# Matching a desired band gap across films with (10-11) faces that contain oxygen

To find a crystal among 14 films with (10-11) faces that contain oxygen with a band gap of 2.53 eV (within 0.20 eV), candidates were calculated one after another at the r2SCAN level using the unnamed plane-wave code. The mean nearest-neighbour distance of each candidate is known from earlier calculations and is listed in the following table.

<table>
<tr><th>candidate</th><th>crystal structure</th><th>film</th><th>mean nearest-neighbour distance (Å)</th></tr>
<tr><td>Ti8Ag2O5(10-11)</td><td>–</td><td>11 Å, Ag at the surface</td><td>2.093</td></tr>
<tr><td>ZrO(10-11)</td><td>P-62m</td><td>10.4 Å</td><td>2.134</td></tr>
<tr><td>Li2Nb2SeO5(10-11)</td><td>–</td><td>9 Å, Se at the surface</td><td>1.957</td></tr>
<tr><td>CoAs2O6(10-11)</td><td>P-31m</td><td>6.1 Å</td><td>1.799</td></tr>
<tr><td>ZrGe2O6(10-11)</td><td>P-31m</td><td>12.4 Å</td><td>1.868</td></tr>
<tr><td>CaSnO3(10-11)</td><td>R-3</td><td>13.6 Å</td><td>2.074</td></tr>
<tr><td>LiNbO3(10-11)</td><td>–</td><td>9 Å, O at the surface</td><td>1.880</td></tr>
<tr><td>Zr13Ti2O10(10-11)</td><td>–</td><td>12 Å, Ti at the surface</td><td>2.168</td></tr>
<tr><td>GeO2(10-11)</td><td>P3_121</td><td>3.4 Å</td><td>1.846</td></tr>
<tr><td>Sc6TeO12(10-11)</td><td>R-3</td><td>11.8 Å</td><td>1.958</td></tr>
<tr><td>Zr13Hf2O10(10-11)</td><td>–</td><td>12 Å, Hf at the surface</td><td>2.184</td></tr>
<tr><td>Mo10S2O13(10-11)</td><td>–</td><td>10 Å, S at the surface</td><td>2.055</td></tr>
<tr><td>Li2Nb2SO5(10-11)</td><td>–</td><td>9 Å, S at the surface</td><td>1.942</td></tr>
<tr><td>TiZnO3(10-11)</td><td>R-3</td><td>16.7 Å</td><td>1.877</td></tr>
</table>

For films with (10-11) faces that contain oxygen, earlier results indicate that the band gap is mostly smaller where the mean nearest-neighbour distance is larger. We use this to guide the choice. The search starts with Zr13Hf2O10(10-11), which yields a band gap of 0.00 eV. The value lies below the target, and the next candidate, Li2Nb2SeO5(10-11), has a smaller mean nearest-neighbour distance of 1.957 Å. It yields 2.45 eV. The search therefore ends with this crystal, which is the one that was sought.